We searched for the biaxial strain in the (001) plane that gave Si2GeSn (P-4m2) a volume per atom of 23.8 Å³, within 0.1 Å³. The calculations used LDA in Quantum ESPRESSO 7.5. The available settings were -2.4, -1.2, 0, +1.2 and +2.4 %. No others could be used.

The search began at 0 %, which gave 23.4 Å³.

So far the result was too low. It is known that stretching a crystal usually gives it more volume. That pointed to +1.2 % as the next setting. The run gave 23.8 Å³. The result was close enough to the target of 23.8 Å³. The search ended after two runs.